Calculations with WC in SIESTA were used to find the thickness of a film with (100) faces at which Ti2N (rutile) attains a density of states near the Fermi level of 1.22 states/eV per atom, within 0.03 states/eV per atom. Relaxation of the crystal structures had been carried out with PBE before these calculations. Only the values 5, 7.4, 9.9 and 12.4 Å can be sampled in the calculations.

The first run, at 12.4 Å, gave 0.88 states/eV per atom.
With the first run placed at the end of the range and its value found to be too low, the settings on one side were excluded. The calculation at 7.4 Å followed and gave 1.22 states/eV per atom.
The target is thus reached at 7.4 Å, with 1.22 states/eV per atom.